The search covers 12 films that contain germanium and looks for an ionisation energy of 4.22 eV, allowing 0.03 eV. Candidates are calculated singly with PBE, using GPAW with local orbitals. The following table gives the band gap of the candidates, taken from calculations made earlier.

| candidate | crystal structure | film | band gap (eV) |
|---|---|---|---|
| GeSnSe2(11-20) | R3m | 4.1 Å | 1.106 |
| GeSnN2(010) | Ima2 | 11.7 Å | 0.573 |
| Ge3Sn(100) | Pmn2_1 | 6.3 Å, H-capped | 1.779 |
| GeSnTeS(11-20) | R3m | 4.2 Å | 1.089 |
| Ge4H(0001) | – | 13 Å, H-capped, H at the surface | 0.195 |
| GeTe(11-20) | R3m | 10.6 Å | 0.746 |
| Si3Ge2SnC2(11-20) | P3m1 | 3.6 Å | 0.726 |
| GePb(110) | zinc blende | 4.5 Å | 0.381 |
| Si2GeC(11-20) | R3m | 3.6 Å | 0.859 |
| Si2Ge(010) | Imm2 | 11.8 Å, H-capped | 1.073 |
| GeSnO4(010) | P2_1/c | 7.0 Å | 1.607 |
| ZnGeAsP(11-20) | R3m | 8.0 Å | 0.261 |

Among films that contain germanium, earlier results show that those with a larger band gap mostly have a higher ionisation energy. This guides the choice of the next candidate.

1. For GeSnO4(010), the first crystal calculated, the ionisation energy is 7.82 eV.
2. With the last result too high, Ge4H(0001) is chosen next for its smaller band gap of 0.195 eV. Its calculation gives 4.22 eV.

Since the result lies within the tolerance around the target of 4.22 eV, this crystal is the one sought, and the search is complete.